# Finding the shear strain between [0001] and [1-100] that gives ZnS (P6_3mc) a desired band gap

To find out which shear strain between [0001] and [1-100] gives ZnS (P6_3mc) a band gap of 2.691 eV, within 0.006 eV, we carry out a series of r2SCAN calculations in VASP 6.6.1. Calculations are available only at the following settings: 0, +1.8, +3.6 and +5.4 %.

The search opens with a run at 0 %, which gives 2.757 eV. Starting at the limit of the range, the first run gave too high a value. The remaining settings all lie on one side of it. Of these, +3.6 % comes next. Its run gives 2.690 eV. With that, the target is met within the tolerance, and the search ends.